The task is to find the pressure at which H4C9N2O (C2/m) has a density of 1.81 g/cm³, to within 0.01 g/cm³. The calculations use HSE06+D3 in VASP 6.6.1. Only the following settings are available for runs: 0, 0.5, 1, 1.5 and 2 GPa.

We begin at 0 GPa and obtain 1.64 g/cm³. At this stage the value is too low. Physics helps with the next step: pressure raises the density. We therefore choose 1 GPa, which gives 1.74 g/cm³. Drawing a straight line through the last two results, we expect the target near 1.70 GPa. We run at 1.5 GPa, the closest setting available, and obtain 1.78 g/cm³. A straight line through the last two runs reaches the target at about 1.88 GPa. The nearest available setting is 2 GPa, which gives 1.81 g/cm³. We have reached the target of 1.81 g/cm³ within the tolerance, which ends the search.